Calculations with PBE in VASP 6.6.1 were used to determine at which share of Ge replaced by Si the density of Ge (diamond) comes to 4.36 g/cm³, within 0.20 g/cm³. Runs are available at 0, 12.5, 50, 87.5 and 100 % and at no other settings, which means the setting in question can only be one of these.

At 87.5 %, the first value obtained is 2.68 g/cm³. As the result is too low and the direction of change is not yet known, the next run is placed at 12.5 %, which yields 4.72 g/cm³. Because the target lies between the values found at 12.5 % and 87.5 %, the next setting is 50 %, where the result is 3.78 g/cm³. Here the search stops short of success: the target 4.36 g/cm³ lies between the results for 12.5 % and 50 %, with no setting in between, and neither result is within the tolerance. The closer one is 12.5 %, at 4.72 g/cm³, and linear interpolation suggests about 27 %.